Among 13 crystals that contain silicon, one with a band gap of 0.63 eV (tolerance 0.10 eV) is sought. Candidates are calculated one by one using RPBE in GPAW 26.7.0. The geometries were taken from a previous relaxation with PBEsol.

Values of mean atomic mass, available for all candidates, are given in the following table.

| candidate | structure | mean atomic mass (u) |
|---|---|---|
| TiNbSi2 | Pmm2 | 49.2 |
| Ni2Ru2SiGe3 | Pm | 70.7 |
| Mg4SiGeO8 | P3m1 | 23.3 |
| HfTiSi2 | P4/mmm | 70.6 |
| Si4SnC5 | P3m1 | 29.1 |
| Si3Ge | R3m | 39.2 |
| WSi2C3 | P3m1 | 46.0 |
| Mn2MoSiO7 | Cm | 31.4 |
| Si15Ge | P3m1 | 30.9 |
| ZrSi | Pnma | 59.7 |
| Mg2TiSiO6 | R3 | 22.1 |
| MgZnSiGeO6 | R3 | 28.6 |
| Si7Sn5 | Cm | 65.8 |

The choice of candidates follows a trend seen earlier for crystals that contain silicon. Where the mean atomic mass is higher, the band gap is mostly smaller.

Run 1: MgZnSiGeO6, 3.75 eV. The result is too high. Si7Sn5, with a higher mean atomic mass (65.8 u), follows and gives 0.00 eV. A straight line through the two latest points meets the target near a mean atomic mass of 59.6 u, so ZrSi (59.7 u) is chosen. Result: 0.00 eV. Since the result is below target, TiNbSi2 is chosen for its lower mean atomic mass of 49.2 u. It gives 0.00 eV. This is too low, so a crystal with a lower mean atomic mass is next: Si3Ge, with 39.2 u. It gives 0.65 eV. This crystal meets the target, and no further candidates need to be checked.